Finding the share of Sr replaced by Ba that gives SrO (rock salt) a chosen mean nearest-neighbour distance

For SrO (rock salt), the question is at which share of Sr replaced by Ba the mean nearest-neighbour distance reaches 2.72 Å, within 0.01 Å. Calculations with LDA in SIESTA answer it one run at a time. The calculations can only be carried out at a fixed set of settings, namely 0, 25, 50, 75 and 100 %.

A first calculation at 25 % yields 2.59 Å. That is too low, and a single run does not show which way to move, so a second run is made at 50 %. It gives 2.63 Å.

The last step went the right way but not far enough, so the next run is at 75 %, further on. It gives 2.68 Å. A straight line through the last two runs reaches the target at about 95 %. The nearest available setting is 100 %, which gives 2.72 Å. That result lies within the tolerance, and the search ends here, after four runs.